# ZnSnBr6 (single layer): setting the electron affinity by biaxial strain in its plane

This section looks for the biaxial strain in its plane that brings the electron affinity of ZnSnBr6 (single layer) to 4.986 eV within 0.010 eV. Each run is a PBEsol calculation in GPAW. The settings we are able to run are 0, +1, +2 and +4 %, and no others.

Starting at +4 %, we obtain 5.212 eV.

The first run, at the outermost setting, gave a value that is too high. With that, the search can only move in one direction. Next comes +2 %, with a result of 5.092 eV.

A straight line through the last two runs reaches the target at about +0.2 %. The nearest setting available is 0 %, which gives 4.989 eV.

That falls within the tolerance, so the search is finished.